We calculate the volume per atom of GaInTeSe (P2/m) with r2SCAN in VASP at several values of the pressure, and stop when it reaches 25.79 Å³ within 0.08 Å³. We restrict the search to 0, 1, 2 and 3 GPa, since the setup allows runs at these settings only.

The first result is 24.73 Å³, at 2 GPa. The current value is too low, and pressure lowers the volume per atom. The next run therefore uses 0 GPa and returns 25.82 Å³. That meets the tolerance, and the search for 25.79 Å³ ends here. By interpolation, the setting for exactly 25.79 Å³ is about 0.06 GPa.